This record addresses the following question: at which number of layers does the electron affinity of SnO (P4/nmm) reach 3.86 eV, within 0.08 eV? The answer is determined by calculations with r2SCAN+rVV10 in the unnamed code. Results exist for the settings 1, 2, 3 and 5 layers only. Intermediate settings were not computed.

The first run, at 2 layers, gives 3.55 eV. This is below the target. Since one run does not show which direction to take, a second run is made at 5 layers, giving 4.05 eV. Since the target falls between the values at 2 layers and 5 layers, 3 layers is chosen next, yielding 3.86 eV. The search therefore ends, having required three runs in total.